# Tuning the formation energy of ZnBe3Se3S (R3m) by share of Se replaced by Te

This protocol describes a search for the share of Se replaced by Te at which the formation energy of ZnBe3Se3S (R3m) equals −0.52 eV/atom within 0.02 eV/atom. All runs use MACE-MPA-0+D3(BJ) in MACE. The runs can only be carried out at the following settings: 0, 33.3, 66.7 and 100 %.

We begin with 100 %, which yields −0.44 eV/atom. Because the opening run was made at an extreme setting and already gave a value that is too high, the search can only move in one direction. We continue with 33.3 %, which yields −0.64 eV/atom. A straight line through the two latest points gives about 73 %. We run the nearest available setting, 66.7 %, and get −0.53 eV/atom. That is close enough to the target, and no further run is needed.